**Matching a required electron affinity within a set of films that contain selenium**

Our goal is a crystal with an electron affinity of 4.254 eV, allowing 0.050 eV either way. There are 14 films that contain selenium to choose from, and each calculation, done with PBE in CP2K, covers one of them. The atomic positions and cell shapes were taken from a relaxation with LDA.

For each candidate, the band gap is known from earlier calculations and is shown in the table.

```
candidate           crystal structure    film  band gap (eV)
K2Se(111)                antifluorite   8.6 Å            2.1
Pb2TeSe(11-20)                   R-3m   8.8 Å            0.8
Mg2SeS(11-20)                     R3m  14.2 Å            2.9
PdPtSe2S2(010)                 P2_1/c   5.6 Å            0.3
MgSnSeS(11-20)                    R3m   7.8 Å            1.3
Zn5Se2S3(11-20)                   R3m   7.6 Å            2.5
Bi2SeO2(101)                   I4/mmm   3.7 Å            1.7
TlSe(101)                      I4/mcm   7.8 Å            0.5
ZnCdTeSe(11-20)                   R3m   8.4 Å            1.6
LiSbSe2(010)                       Cm  11.2 Å            0.2
Zn3Cd2Se2S3(11-20)                R3m   7.9 Å            2.1
Sc2SeS2(100)                    I-4m2   3.8 Å            1.5
GaCuSe2(110)                    I-42d   3.9 Å            1.9
ZnSe(110)                 zinc blende   9.8 Å            1.9
```

Earlier results for films that contain selenium show that those with a larger band gap mostly have a smaller electron affinity. We use this to guide the choice.

We start with LiSbSe2(010), which gives 4.615 eV. Since the result exceeds the target, the next candidate has a larger band gap. This is TlSe(101) (0.5 eV), which gives 4.239 eV. This crystal meets the target, and we have found it after two runs.